This section determines the strain along [001] under uniaxial stress that gives InTlBrCl (P4mm) a mean nearest-neighbour distance of 3.2498 Å, within 0.0020 Å, from PET-OMat-S calculations in UPET. The available settings are limited to -1, 0, +1 and +2 %.

Our starting point is 0 %, with a result of 3.2688 Å.
The value exceeds the target. To find the direction, we run a second calculation at −1 %, which gives 3.2806 Å.
A straight line through the last two runs reaches the target at about +1.6 %. The nearest available setting is +2 %, which gives 3.2489 Å.
This value is within the tolerance, which ends the search.